We look for the biaxial strain in the (0001) plane that brings the density of MoS2 (R3m) to 5.104 g/cm³, allowing a deviation of 0.007 g/cm³. Each run uses PBE+D3(BJ) in GPAW. Keep in mind that the crystal can be computed at -1, -0.5, 0, +0.5 and +1 % only.

At +1 %, the first calculation gives 5.089 g/cm³.

It is known that stretching a crystal usually lowers its density. Since the value so far is too low, this points the search toward +0.5 %, and that setting gives 5.126 g/cm³.

The closest result is the one for +1 %, at 5.089 g/cm³, but it is still outside the tolerance. The target of 5.104 g/cm³ lies between the results for the neighbouring settings +0.5 % and +1 %, and a straight line between those two results reaches it at about +0.80 %.